Here we search for one setting. What strain along [001] under uniaxial stress brings the uniaxial stress of Zn2Al5Cu3 (Cm) to 1.344 GPa? We accept any result within 0.200 GPa. The runs use VASP with PBEsol. The answer must come from the settings we can actually run. Those are -2.4, -1.2, +1.2 and +2.4 %, and only those.

First try: −1.2 %. This gives −0.801 GPa.

We are too low at the moment. Recall that more stretching needs more tensile stress. This points us to +1.2 %, which gives 0.542 GPa.

Fit a straight line to the last two points. The target falls at roughly +2.6 %. So we run at +2.4 %, the nearest setting. We get 1.280 GPa.

That meets the tolerance. No further runs are needed.